## Search over biaxial strain in the (001) plane for a chosen in-plane stress of CsCdCl3 (cubic perovskite)

At which biaxial strain in the (001) plane does the in-plane stress of CsCdCl3 (cubic perovskite) come to -1.48 GPa, within 0.20 GPa? This was answered with SevenNet-l3i5+D3(BJ) calculations in SevenNet 0.13.0. Runs were possible only at -3, -1.5, +1.5 and +3 %.

A first calculation at +3 % returned 1.57 GPa. The last value came out too high. As more stretching needs more tensile stress, the appropriate side was clear, and +1.5 % produced 0.85 GPa. A linear estimate from the last two runs put the target near -3.4 %. The run at -3 %, the closest setting available, gave -2.18 GPa. A straight line through the two latest runs gave about -2.0 % for the target, so the next run was at -1.5 %, the closest available. It gave -1.00 GPa. No setting met the tolerance. The target of -1.48 GPa lay between the results for -3 % and -1.5 %, two neighbouring settings, but neither result came within the tolerance. The closest was -1.5 %, at -1.00 GPa. A linear interpolation between the two results reached the target at about -2.1 %.